Hf4TiC5 (Immm): finding the biaxial strain in the (100) plane that gives the wanted strain normal to the plane

Here the goal is a strain normal to the plane of −0.36 % for Hf4TiC5 (Immm), within 0.07 %, and the setting to vary is biaxial strain in the (100) plane. All runs use r2SCAN in VASP. The available runs are at -1.6, -0.8, +0.8 and +1.6 %, and computing at any other setting was not possible.

Starting at −0.8 %, the result is 0.37 %.

Given that a crystal that is stretched in a plane usually gets thinner across it and that the result is too high, +0.8 % is next. That run returned −0.36 %.

Close enough: the result is within tolerance, and two runs were needed in total.